# A search of crystals that contain calcium by Fermi velocity

Among 12 crystals that contain calcium, one with a Fermi velocity of 5.4 ×10⁵ m/s is wanted. Results within 0.3 ×10⁵ m/s count as a match. The Fermi velocity comes from optB88-vdW calculations in CP2K, done for one candidate after another.

For each candidate, the volume per atom is already known from earlier work. The table shows these values.

```
candidate,structure,volume per atom (Å³)
CaLa2Ti,P-3m1,33.1
CaSi2,I4/mmm,24.1
CaCdAu2,Heusler,21.5
CaTl,CsCl type,28.8
CaLa2Zr,P-3m1,34.3
CaCdPd2,Heusler,19.4
CaHg,CsCl type,26.9
CaLa2Sc,P-3m1,35.2
CaCdPt2,Heusler,19.3
CaLa2Hf,P-3m1,34.0
CaGe2,I4/mmm,25.5
CaCd,CsCl type,27.7
```

Earlier results for crystals that contain calcium show a trend. Those with a larger volume per atom mostly have a lower Fermi velocity. We use this to guide the choice.

The first candidate is CaSi2. Its Fermi velocity comes out as 6.1 ×10⁵ m/s.

This is too high. The next choice is CaGe2, which has a larger volume per atom of 25.5 Å³. Its result is 5.4 ×10⁵ m/s.

The target of 5.4 ×10⁵ m/s is met within the tolerance. The search over crystals took two runs.